The task was to find the strain along a shortest lattice vector under uniaxial stress that brought the electron affinity of Bi2Te2S (single layer) to 4.614 eV, within 0.010 eV. Calculations were done with HSE06 in VASP. The structures had been relaxed beforehand with PBE. Only the settings 0, +1.2, +2.4 and +3.6 % were accessible to the calculations.

At 0 %, the first result was 4.449 eV. Because the first run, at an extreme setting, already gave a value that was too low, the search could only move in one direction. +2.4 % came next and gave 4.620 eV. The value was within the tolerance, which ended the search. Interpolating between runs, exactly 4.614 eV would have been reached at about +2.32 %.